Candidates: 11 crystals that contain zinc. Target band gap: 2.8 eV, within 0.1 eV. Method: WC in Quantum ESPRESSO, one candidate at a time. Before these calculations, each structure was relaxed with PBEsol.

The mean atomic mass of all candidates is already at hand:

```
candidate        structure  mean atomic mass (u)
Rb4ZnP2               R-3m                    67
ZnS            zinc blende                    49
ZnS               P6_3/mmc                    49
MgZn5S6               P3m1                    45
Sc3Zn2AlO8            R-3m                    30
Zn2Hg2Sb2BrCl         P3m1                   111
Zn5TeSe2S2           I-4m2                    68
Hf4Zn3SnO12           Im-3                    61
Zn3Hg2Te3S2             Cm                   104
MgZn5O6               P3m1                    37
MgZnGa4O8            F-43m                    35
```

The choice is guided by earlier results for crystals that contain zinc. There, a higher mean atomic mass usually means a smaller band gap. First up: ZnS (zinc blende), with a calculated band gap of 2.0 eV. The result is too low. Next is Sc3Zn2AlO8, with a lower mean atomic mass (30 u). It gives 3.2 eV. That is too high. The next candidate has a higher mean atomic mass: MgZn5O6, at 37 u. It gives 0.9 eV. A straight line through the last two results points to a mean atomic mass of roughly 31 u. Among those left, MgZnGa4O8 is nearest with 35 u. Its result is 2.8 eV. This is the crystal sought. The search ends.